## Search for a given density in crystals that contain hafnium

Aim: among 11 crystals that contain hafnium, find one with a density of 6.2 g/cm³, within 0.3 g/cm³. Candidates are calculated one by one with PBEsol in Quantum ESPRESSO.

Already known for all candidates is the mean atomic mass:

| candidate | mean atomic mass (u) |
|---|---|
| ZrHf5N6 (C2/m) | 89.0 |
| Hf3GeO8 (Pm-3m) | 61.3 |
| ZrHfSn2O8 (P-4m2) | 52.9 |
| HfZnGeSnO6 (R3) | 53.1 |
| HfHgCO (P3m1) | 101.8 |
| HfSnO4 (P2_1/c) | 60.2 |
| Hf2W3N5 (I4/mmm) | 97.9 |
| HfMoO5 (Pmn2_1) | 50.6 |
| HfTi3WC5 (R3m) | 56.6 |
| Hf2NbWO8 (Immm) | 63.5 |
| Ba2HfO4 (I4/mmm) | 73.9 |

Since a higher mean atomic mass has mostly meant a higher density for crystals that contain hafnium in earlier results, the next candidate is picked by its mean atomic mass.

The search starts with HfTi3WC5, which gives 9.0 g/cm³.

This is too high. The next candidate should have a lower mean atomic mass. HfMoO5, at 50.6 u, gives 5.9 g/cm³.

This crystal is the one the search was looking for.